I want to know at which strain along [100] under uniaxial stress the uniaxial stress of TiNbMo2 (Imm2) comes to 2.09 GPa, within 0.40 GPa. To find out, I run PBEsol calculations in VASP 6.6.1. For this question, I am limited to -1.6, -0.8, +0.8 and +1.6 %.

A run at -1.6 % comes first, and it yields -4.22 GPa.

My result is too low at this point. Since more stretching needs more tensile stress, the next setting should be +0.8 %. It gives 1.86 GPa. The result is close enough to the target, so I end the search after two runs.